# Which of the crystals of space group P1 that contain arsenic comes closest to the wanted mean nearest-neighbour distance

This search runs through 8 crystals of space group P1 that contain arsenic to find a mean nearest-neighbour distance of 2.5256 Å, allowing 0.0300 Å. Calculations with r2SCAN in VASP 6.6.1 are done for one crystal at a time. The mean atomic mass of each candidate is already known and is listed below.

```
candidate	mean atomic mass (u)
Nb2SbAsO8	43
Al5Ga3Sb7As	79
Ga3In3As5P	80
Ta2SbAsO8	57
Be2SiSnSb3As	76
V2SbAsO8	36
Ga4In2SbAs3P2	76
In2CdSnAs3P	90
```

For crystals of space group P1 that contain arsenic, earlier results indicate that the mean nearest-neighbour distance is mostly larger where the mean atomic mass is higher. This serves as a guide. The first candidate is Ga4In2SbAs3P2. Its mean nearest-neighbour distance comes out as 2.4401 Å. A value below the target calls for a higher mean atomic mass. The choice is Ga3In3As5P, whose mean atomic mass is 80 u, and its result is 2.4797 Å. This is too low, so a crystal with a higher mean atomic mass is next: In2CdSnAs3P, with 90 u. It gives 2.5847 Å. The search yields no result. By the rule of the search and the values obtained so far, the required mean atomic mass is between 80 u and 90 u. The candidates not yet tried all fall outside this range. The closest value, 2.4797 Å, belongs to Ga3In3As5P.